The question is which biaxial strain in the (0001) plane gives Ca4PdO6 (R-3c) a volume per atom of 12.101 Å³, to within 0.030 Å³. I answered it with r2SCAN calculations in VASP 6.6.1. Runs are only available at -3.6, -2.4, -1.2 and 0 %.

The first run, at 0 %, gives 12.733 Å³. Stretching a crystal usually gives it more volume. With the current value too high, that points to -2.4 %, and the run there gives 12.314 Å³. Drawing a straight line through the last two results gives about -3.6 %. At -3.6 %, the closest setting, the result is 12.111 Å³. That is within the tolerance, so the search stops here.